This search aims to identify, among 8 crystals of space group P2/m, one whose volume per atom equals 12.5 Å³ within 0.6 Å³. The volume per atom of each candidate is computed individually with PBE in VASP.

For all candidates, the mean atomic mass is available beforehand, as listed below.

| candidate | mean atomic mass (u) |
|---|---|
| Bi2S3 | 103 |
| Sb5P2 | 96 |
| Ga2SiS | 50 |
| CaRu2O4 | 44 |
| Hf4O3 | 109 |
| Si2N | 23 |
| SnH | 60 |
| Bi | 209 |

Among crystals of space group P2/m, earlier results indicate that a higher mean atomic mass mostly goes with a larger volume per atom. The search uses this as a guide.

The search starts with Ga2SiS, for which the calculation gives 27.2 Å³. Because the result lies above the target, the choice falls on a crystal with a lower mean atomic mass, namely Si2N (23 u). The calculated value is 12.3 Å³. This lies within the tolerance, and the crystal is accordingly the one being looked for.